# Searching among crystals of the CsCl type for a given maximum zone-centre phonon frequency without LO shift

The question is which of 12 crystals of the CsCl type has a maximum zone-centre phonon frequency without LO shift of 62 cm⁻¹ to within 9 cm⁻¹. The maximum zone-centre phonon frequency without LO shift is obtained candidate by candidate from PET-OMat-S calculations in UPET 0.3.1. Each candidate's mean atomic mass is known already. These values are listed below.

```
candidate  mean atomic mass (u)
MgCu                      43.93
ZnAu                     131.18
LiAu                     101.95
CePt                     167.60
ZrRh                      97.07
VPt                      123.01
VRh                       76.93
MgPd                      65.36
RbAu                     141.22
FeSi                      41.97
AlRu                      64.03
MgMn                      39.62
```

To decide which candidate to try, we rely on earlier results for crystals of the CsCl type, in which those with a higher mean atomic mass mostly have a lower maximum zone-centre phonon frequency without LO shift. FeSi is calculated first, and its maximum zone-centre phonon frequency without LO shift is 315 cm⁻¹. The value is too high. A higher mean atomic mass should help, so we take RbAu, whose mean atomic mass is 141.22 u, and obtain 60 cm⁻¹. This is the crystal we were looking for, so the search ends here after two runs.